## Share of Na replaced by Rb and the volume per atom of NaH (rock salt)

I wanted to know at which share of Na replaced by Rb the volume per atom of NaH (rock salt) reaches 24.7 Å³, within 0.7 Å³. I answered this with calculations using PBE in Quantum ESPRESSO 7.5. My runs can be set up at 0, 25, 50, 75 and 100 % and nowhere else.

At 25 %, the first run gives 18.3 Å³. The value is too low. With a single run the direction is not yet clear, so I tried 50 % next, which gives 21.6 Å³. A straight line through the last two runs reaches the target at about 73 %. The nearest setting available is 75 %, which gives 24.6 Å³. The result meets the target of 24.7 Å³ within the tolerance, so the search ends after three runs.